The question is which of 10 crystals of three elements has a transverse speed of sound of 1.578 km/s, within 0.060 km/s. The transverse speed of sound is calculated one candidate at a time with PET-OMat-S in UPET. Earlier calculations provide one volume per atom per candidate. The table lists these values.

| candidate | structure | volume per atom (Å³) |
|---|---|---|
| Sc3GeSn | Pm-3m | 25.3 |
| RbCdBr3 | cubic perovskite | 34.8 |
| Si5Ge6Sn | Pm | 23.1 |
| TiTaRe2 | P4mm | 15.9 |
| Ta2VOs | Heusler | 15.9 |
| TaNbN2 | P-6 | 11.7 |
| Li2CuPb | F-43m | 16.8 |
| AlGa5As6 | P3m1 | 23.8 |
| Hf3MoN4 | Cmmm | 11.3 |
| Co6WMo | P-6m2 | 11.5 |

Within crystals of three elements, the volumes per atom and transverse speeds of sound from earlier results mostly move in opposite directions. A larger volume per atom thus points to a lower transverse speed of sound. This guides which candidate is tried next. The search begins with Co6WMo, which gives a transverse speed of sound of 3.389 km/s. The value is above the target. The next candidate needs a larger volume per atom. RbCdBr3 has 34.8 Å³ and gives 1.563 km/s. This crystal fulfils the target of 1.578 km/s. The search is complete.